Our goal is a crystal with a band gap of 3.915 eV, within 0.200 eV, among 12 crystals that contain hafnium. With PBE in PySCF 2.15.1, we calculate one candidate at a time until we find one. All calculations start from structures that were relaxed with PBEsol in a previous step. The following table shows the known mean atomic mass of all candidates.

```
candidate   structure  mean atomic mass (u)
Ba2HfTiO6        Amm2                    60
ZrHf2CN2         P3m1                    81
Cs2HfCl6        Fm-3m                    73
HfIn             Pnma                   147
Hf3N4           Fd-3m                    84
BaSrHf2O6         R3m                    68
HfGeO4         P4/nbm                    53
HfSi2            Cmcm                    78
Hf4AlGaC2       P-6m2                   104
Sr2HfSnO6      P4/mcc                    57
Hf3Zn2Au        P-3m1                   144
BaSrHfPbO6      F-43m                    71
```

Earlier results for crystals that contain hafnium show that those with a higher mean atomic mass mostly have a smaller band gap, and we use this to guide the choice of candidates. The first candidate is Hf3N4, and the calculation gives 1.035 eV. Because the value is below the target, we look for a lower mean atomic mass and take HfGeO4 (53 u). Its result is 3.820 eV. This is the crystal we wanted, found after two runs.